Which of 8 crystals of space group R-3m that contain ruthenium has a Fermi velocity of 7.0 ×10⁵ m/s, within 0.1 ×10⁵ m/s? The Fermi velocity is calculated with PBEsol in the unnamed code, one candidate at a time.

The table below gives the known mean atomic mass of each candidate.

| candidate | mean atomic mass (u) |
|---|---|
| Ru | 101.1 |
| IrRu | 146.6 |
| CoRu | 80.0 |
| RuMo | 98.5 |
| RuW | 142.5 |
| PdRuO2 | 59.9 |
| RhRu | 102.0 |
| AgRu | 104.5 |

Among crystals of space group R-3m that contain ruthenium, a higher mean atomic mass has mostly gone with a higher Fermi velocity in earlier results, and the search uses this as a guide.

For the first candidate, CoRu, the calculated Fermi velocity is 4.2 ×10⁵ m/s.

The result lies below the target. The next candidate therefore has a higher mean atomic mass: RuW, at 142.5 u, which gives 5.7 ×10⁵ m/s.

The result is too low. Turning to a higher mean atomic mass, the next candidate is IrRu (146.6 u), which gives 7.1 ×10⁵ m/s.

This matches the target of 7.0 ×10⁵ m/s, so the search stops with this crystal.